At which shear strain between [110] and [001] does the minimum direct gap of BaLiF3 (cubic perovskite) come to 8.895 eV, within 0.006 eV? We answer this with HSE06@PBE calculations in GPAW. Before these calculations, the structures had been relaxed with PBEsol. We can run the calculation at 0, +1.5, +3 and +4.5 %, and at no other setting.

At +1.5 %, the first run yields 8.862 eV. This is too low. One run does not show which way to go. A second run at +3 % gives 8.825 eV. The linear estimate from the last two runs is about +0.2 %. We run the nearest setting, 0 %. The result is 8.896 eV. The result is close enough to 8.895 eV. No further run is needed.

The table lists every run described above, in the order in which it was made.

| strain (%) | minimum direct gap (eV) |
|---|---|
| 1.5 | 8.862 |
| 3 | 8.825 |
| 0 | 8.896 |